I searched 15 crystals of space group R-3m for a density of 11.255 g/cm³, allowing 0.200 g/cm³. The calculations were made with PBE+D3(BJ) in VASP 6.6.1, one candidate after another. Below is the mean atomic mass of every candidate, which did not need to be calculated:

```
candidate,mean atomic mass (u)
As8S9,52
AlP,29
Bi2Te2S,141
Al4Te3,70
Sr2N,63
MgIn2Se4,81
GeBi2I2,149
As8Te9,103
Pt3Te4,157
Ti2PTe2,76
PbBi6Se10,132
La2Se3,103
HfNCl,76
TaS2,82
AgSn,113
```

Earlier results for crystals of space group R-3m show that those with a higher mean atomic mass mostly have a higher density. I used this to guide the choice of candidates. Starting with Sr2N, I obtained a density of 3.659 g/cm³. To bring the value up, the next crystal needed a higher mean atomic mass. I took GeBi2I2, with 149 u, and the result was 7.375 g/cm³. This value is too low. A higher mean atomic mass was called for, so I chose Pt3Te4, at 157 u, which gave 11.304 g/cm³. This crystal is therefore the one sought, found after three runs.